At which number of layers does the ionisation energy of MoTe2 (P6_3/mmc) come to 4.88 eV, within a tolerance of 0.01 eV? This is established through calculations with PBEsol using GPAW. The calculations rest on crystal structures obtained beforehand by relaxation with rev-vdW-DF2. For this purpose, computations are limited to the values 1, 2, 3 and 4 layers.

The starting point is 4 layers, which gives 4.81 eV.

Because the initial run employed an extreme setting and its result fell short of the target, the search can continue in one direction only. The setting 2 layers is taken next and yields 4.88 eV. The value falls within the accepted tolerance, which brings the search to an end after two runs.